The mean nearest-neighbour distance of La3TaO7 (Cmmm) should come to 2.1651 Å, within 0.0008 Å. I searched for the biaxial strain in the (001) plane that does this, using MACE-MPA-0 in MACE 0.3.16. We can only run it at -1, -0.5, 0, +0.5 and +1 %.

The first run, at 0 %, gave 2.1732 Å.
So far the value is too high. Since stretching a crystal usually moves its atoms apart, the next setting should be -1 %. It gives 2.1656 Å.
This lies within the tolerance of the target. The search took two runs.